Searching among crystals of space group P-6m2 that contain chlorine for a crystal with a set band gap

Using PBE in ABINIT 10.8.3, I calculate the band gap of 10 crystals of space group P-6m2 that contain chlorine one at a time until one reaches 0.8 eV within 0.1 eV.

The table gives the volume per atom of each candidate, taken from earlier calculations.

| candidate | volume per atom (Å³) |
|---|---|
| LuBe2N2Cl | 11.5 |
| Cs6Se2ICl | 58.5 |
| Cs6S2ICl | 54.3 |
| InAgPCl | 26.5 |
| Be2InN2Cl | 11.4 |
| CsRbMg2Cl6 | 29.5 |
| Cs6IClO2 | 41.3 |
| YBe2N2Cl | 11.9 |
| LaBe2N2Cl | 12.9 |
| Be2GaN2Cl | 10.1 |

I choose the next candidate using a trend seen earlier for crystals of space group P-6m2 that contain chlorine: where the volume per atom is larger, the band gap is mostly larger as well.

For CsRbMg2Cl6, the first candidate, the band gap comes out as 4.9 eV.

Too high, so I move to a smaller volume per atom and pick Be2GaN2Cl (10.1 Å³). The result is 0.8 eV.

This crystal meets the target, and I end the search.